Determination of the share of Si replaced by Sn at which Si3N4 (P6_3/m) attains a target band gap

The aim was to find the share of Si replaced by Sn for which the band gap of Si3N4 (P6_3/m) equals 0.6 eV to within 0.2 eV. To this end, PBEsol calculations were run with VASP. No runs can be carried out except at 0, 16.7, 50 and 83.3 %.

At 0 %, a value of 4.2 eV was obtained in the first run. A value above the target was obtained in the first run, which used a setting at one end of the range. The search is therefore continued on the one remaining side, with 50 %. The result is 1.4 eV. The target was approached but not reached. The setting was therefore advanced to 83.3 %, which gave 0.5 eV. The tolerance is met, and the search is concluded with three runs in total.